In this exercise, we look for the pressure at which Si7Sn9 (P3m1) has a volume per atom of 26.05 Å³, to within 0.10 Å³. The calculations use MACE-MPA-0 in MACE. The available runs cover 0, 2, 4 and 6 GPa, and no other settings.

The first run, at 2 GPa, gives 27.50 Å³.

We move to 4 GPa, since the value so far is too high and pressure lowers the volume per atom. This run gives 26.75 Å³.

A straight line through the last two runs reaches the target at about 5.9 GPa. The nearest available setting is 6 GPa, which gives 26.09 Å³.

This is within the tolerance, so the search ends here.